We ask at which pressure the density of Ni6Cu2PdSn3 (P-3m1) reaches 9.998 g/cm³, within 0.020 g/cm³, and answer with PBEsol calculations in SIESTA. Runs are available at 0, 1.5, 3, 4.5 and 6 GPa and at no other setting.

The first run, at 0 GPa, gives 9.965 g/cm³. It is known that pressure raises the density. As the present result is too low, the search continues with 1.5 GPa and finds 10.042 g/cm³. No available setting meets the tolerance. The neighbouring settings 0 GPa and 1.5 GPa bracket the target of 9.998 g/cm³, yet both miss it. Of the two, 0 GPa comes closest at 9.965 g/cm³. Linear interpolation places the target at about 0.6 GPa.